The aim is to find, among 12 crystals that contain tantalum, a crystal with a bulk modulus of 254 GPa, accepted within 5 GPa. Each candidate is calculated separately with PET-MAD-S 1.6, using UPET. For each candidate, the volume per atom is already known from previous calculations and is listed below.

```
candidate          volume per atom (Å³)
Ta2Nb3CN4 (Cm)                     11.0
TaMoSiC (R3m)                      13.3
Zr2HfTa2N5 (R-3m)                  11.4
TaWMoP3 (Cm)                       14.9
TaSnC2 (P6_3mc)                    15.1
TaNbVCN2 (Amm2)                    10.9
Ta2Al5Cu (P4/mmm)                  15.3
TaRe2Mo (P2/m)                     15.6
ZrTaSiGe (Pm)                      16.8
HfTaNbC3 (Imm2)                    11.5
TaNbSb2 (Imm2)                     21.4
Ta2NbRu3 (P4/mmm)                  15.9
```

The choice of candidates is guided by earlier results for crystals that contain tantalum: there, a larger volume per atom mostly comes with a lower bulk modulus. The first crystal to be calculated is Ta2NbRu3, and the result is 195 GPa. Since the value is too low, a candidate with a smaller volume per atom is chosen next. This is HfTaNbC3, whose volume per atom is 11.5 Å³, and its result is 257 GPa. The search is complete after two runs, because this crystal matches the target within the tolerance.